A target basal-plane lattice thermal conductivity at 300 K among crystals of space group R3m

Among 9 crystals of space group R3m, we look for a basal-plane lattice thermal conductivity at 300 K of 2.71 W/(m K) within 0.50 W/(m K), computing each candidate with PET-OMAD-S+D3(BJ) in UPET.

We take the transverse speed of sound of each candidate from earlier calculations and collect it in the table below.

```
candidate   transverse speed of sound (km/s)
Mg2Cd2TeS3                              1.90
AlInO3                                  3.87
ScAl2GaN4                               5.71
Cd5Te2Se2S                              1.52
Y2ScGaN4                                3.83
Sc2GaIn2N5                              3.85
YSc2In2N5                               4.11
Zn5Te2Se2S                              2.17
Sc2AlIn2N5                              4.31
```

For crystals of space group R3m, earlier results link a higher transverse speed of sound with a higher basal-plane lattice thermal conductivity at 300 K in most cases. The next choice relies on this.

The search opens with Zn5Te2Se2S. Its basal-plane lattice thermal conductivity at 300 K is 9.69 W/(m K). To lower the result, we pick Cd5Te2Se2S, whose transverse speed of sound is lower at 1.52 km/s. The calculation gives 2.56 W/(m K). This crystal matches the target of 2.71 W/(m K), and the search stops after two runs.